This search concerns LaCrGe3 (P6_3/mmc). We want its volume per atom to come to 19.383 Å³, within 0.030 Å³, by choosing the strain along [11-20] under uniaxial stress. Each setting is calculated with PBE in VASP. Only a fixed set of settings is available. These are -3, -1.5, 0, +1.5 and +3 %.

We begin with 0 %. This gives 19.229 Å³.

The last result was too low. The next step follows from the fact that stretching a crystal usually gives it more volume. We therefore try +3 %. The run gives 19.561 Å³.

The last two runs give a linear estimate of about +1.4 %. The nearest available setting is +1.5 %. There we get 19.392 Å³.

The value lies within the tolerance. We stop after three runs.